Using tblite with GFN1-xTB, the minimum optical phonon frequency is calculated for one of 12 crystals that contain phosphorus after another, until one comes within 5 cm⁻¹ of 51 cm⁻¹.

For each candidate, the mean nearest-neighbour distance is known from earlier calculations:

\begin{tabular}{lr}
\hline
candidate & mean nearest-neighbour distance (Å) \\
\hline
B5P4N (Cm) & 1.831 \\
Al5GaP5N (Cm) & 2.279 \\
B4AsP2N (Amm2) & 1.809 \\
B5SbAs2P2 (I-4m2) & 2.031 \\
Ga3In2AsP4 (Imm2) & 2.473 \\
Al4InP5 (R3m) & 2.414 \\
Al4SbP3 (Cm) & 2.388 \\
Al3InP4 (P-43m) & 2.427 \\
AlGa3As3P (Pm) & 2.435 \\
In5As2P3 (I-4m2) & 2.592 \\
Al7As3P4 (Cm) & 2.387 \\
GaInAsP3 (P3m1) & 2.394 \\
\hline
\end{tabular}

The choice here is guided by earlier results for crystals that contain phosphorus, where a larger mean nearest-neighbour distance has mostly come with a lower minimum optical phonon frequency.

A first calculation for In5As2P3 yields a minimum optical phonon frequency of 30 cm⁻¹. The value falls short, so the search turns to Ga3In2AsP4, whose mean nearest-neighbour distance is smaller at 2.473 Å. Its result is 49 cm⁻¹. This is the crystal that was being looked for, so the search ends here.